The task is to find which of 13 crystals that contain aluminium has a shear modulus of 144.38 GPa, within 5.00 GPa. The shear modulus is calculated for one candidate at a time with PET-OMat-S+D3(BJ) in UPET 0.3.1.

For each candidate, the formation energy from earlier calculations is given in the following table.

| candidate | structure | formation energy (eV/atom) |
|---|---|---|
| AlGaIn4Se3S3 | Cm | −0.5646 |
| Al2InP3 | P3m1 | −0.4239 |
| Al3Ga5Se8 | P3m1 | −0.5965 |
| Al3In3SbP5 | Cm | −0.2975 |
| ScAl2Ga2N5 | P-1 | −1.0235 |
| Al5GaSb2As4 | P1 | −0.2620 |
| AlGaIn4As3P3 | Cm | −0.2309 |
| Y2ScAlN4 | R3m | −1.7027 |
| ScAl2InN4 | P4/mmm | −0.9741 |
| AlInTe2 | P-6m2 | −0.2737 |
| AlGaIn2S6 | R3 | −0.7640 |
| AlGa3In2N6 | P31m | −0.5487 |
| Al3GaRu2 | C2 | −0.6200 |

Within crystals that contain aluminium, earlier results associate a higher formation energy mostly with a lower shear modulus, which guides the choice.

AlGaIn4As3P3 is calculated first. Its shear modulus is 31.04 GPa. With the value too low, the next choice is ScAl2Ga2N5, whose formation energy of −1.0235 eV/atom is lower. The calculation gives 146.64 GPa. The value is within the tolerance of the target, so this is the crystal that was looked for, and two runs were needed.